We screen 12 crystals that contain tin for a band gap of 2.17 eV, within 0.10 eV, calculating one candidate after another with PBE in Quantum ESPRESSO 7.5. Before the calculations, each structure was relaxed with PBEsol.

Each candidate's mean atomic mass is already available, as listed below.

| candidate | mean atomic mass (u) |
|---|---|
| SnPb2TeSe2 (I4mm) | 136.44 |
| CoAuSn2 (P-3m1) | 123.33 |
| CaLaSn5Pb (Pmmm) | 122.47 |
| Sr2TiSnO6 (Fm-3m) | 43.78 |
| Hf4Hg3SnO12 (Im-3) | 81.32 |
| HfSnPb2O6 (P4/mmm) | 80.76 |
| WSnO5 (I4mm) | 54.65 |
| Ti12GaIn2Sn (P-6m2) | 62.03 |
| Co3Sn2 (R-3m) | 82.84 |
| SnSiO4 (P2_1) | 35.13 |
| Si2GeSn3N8 (Pm) | 42.64 |
| Sr2HfSnO6 (P4/mbm) | 56.84 |

For crystals that contain tin, earlier results show that a higher mean atomic mass mostly goes with a smaller band gap, and the choice of candidates follows this.

First, Sr2TiSnO6 is calculated: 3.26 eV.

This is too high, so a crystal with a higher mean atomic mass is next: HfSnPb2O6, at 80.76 u. It gives 2.50 eV.

Too high, so we move to a higher mean atomic mass: Co3Sn2, with 82.84 u, gives 0.00 eV.

This is too low, so a crystal with a lower mean atomic mass is next: Hf4Hg3SnO12, at 81.32 u. It gives 2.11 eV.

This crystal satisfies the target within tolerance and is the one sought.